Using SevenNet-0+D3(BJ) in SevenNet, the substitution energy is calculated for candidates from 14 bismuth-doped crystals in turn until one lies within 0.10 eV of 1.73 eV. For each candidate, the change in volume per atom from earlier calculations is given below.

\begin{tabular}{lrrr}
\hline
candidate & crystal structure & defect & change in volume (\%) \\
\hline
SiS2 & P2\_1/c & Bi-doped, cell of 36 atoms & 3.581 \\
Cd2SeS & Pm & Bi-doped, cell of 32 atoms & 1.522 \\
Si2GeN4 & Cc & Bi-doped, cell of 28 atoms & 4.460 \\
Sn2SeS3 & Pmc2\_1 & Bi-doped, cell of 24 atoms & 1.942 \\
W4Se5S3 & Cm & Bi-doped, cell of 24 atoms & 3.160 \\
GaInTeSe & R3m & Bi-doped, +1\% biaxial strain in the (0001) plane, cell of 28 atoms & 1.694 \\
CuInS2 & I-42d & Bi-doped, cell of 32 atoms & 1.434 \\
TiSnSe4 & P3m1 & Bi-doped, cell of 24 atoms & 1.074 \\
Mg2SiSnN4 & I-4 & Bi-doped, cell of 32 atoms & 3.417 \\
GaIn3TeSe3 & P3m1 & Bi-doped, cell of 32 atoms & 2.046 \\
SiC & I-4m2 & Bi-doped, +0.5\% biaxial strain in the (001) plane, cell of 32 atoms & 3.065 \\
ZrHfS4 & C2/m & Bi-doped, cell of 36 atoms & 1.613 \\
Mg7ZnS8 & Cmmm & Bi-doped, cell of 48 atoms & 2.162 \\
ZrSnSe4 & P-3m1 & Bi-doped, cell of 24 atoms & -1.662 \\
\hline
\end{tabular}

To steer the search, the trend from earlier results for bismuth-doped crystals is used. Where the change in volume per atom is larger, the substitution energy is mostly higher as well.

The search starts with Bi-doped SiC, which gives 4.88 eV. Above target. Next is Bi-doped TiSnSe4, chosen for its smaller change in volume per atom (1.074 %), with the result 0.86 eV. Joining the two most recent results by a straight line indicates a change in volume per atom of about 1.505 %. Among those left, Bi-doped Cd2SeS (1.522 %) lies nearest and gives 1.75 eV. With this result the target of 1.73 eV is met, and the search stops after three runs.